Calculations with PBE in VASP 6.6.1 are used to find at which biaxial strain in the (001) plane the mean nearest-neighbour distance of AlInAs2 (P-4m2) equals 2.5629 Å, within 0.0020 Å. Calculations are available only at 0, +1, +2 and +3 %.

The calculation at +1 %, the first in the series, gives 2.5506 Å.

The value found up to this point is too low. Stretching a crystal usually moves its atoms apart, so the search moves to +2 %, where the result is 2.5594 Å.

The direction was right, but the step was too short. A run at +3 %, further along, gives 2.5684 Å.

The settings +2 % and +3 % are neighbours, and the target of 2.5629 Å lies between their results, yet neither result falls within the tolerance. The closer of the two is +2 %, with 2.5594 Å. A straight line between the two results would reach the target at about +2.4 %.